This section determines, by PET-OMat-S calculations in UPET, the biaxial strain in the (001) plane that brings the density of SrEuAl8 (Cmmm) to 3.59 g/cm³ with a tolerance of 0.01 g/cm³. Only the settings -4.5, -3, -1.5 and 0 % are available for these runs.

Run one is made at -1.5 % and gives 3.53 g/cm³.

The value so far is too low. Since stretching a crystal usually lowers its density, the next setting lies on the side this indicates, and -3 % gives 3.59 g/cm³. This is within tolerance of the target, so the search ends here.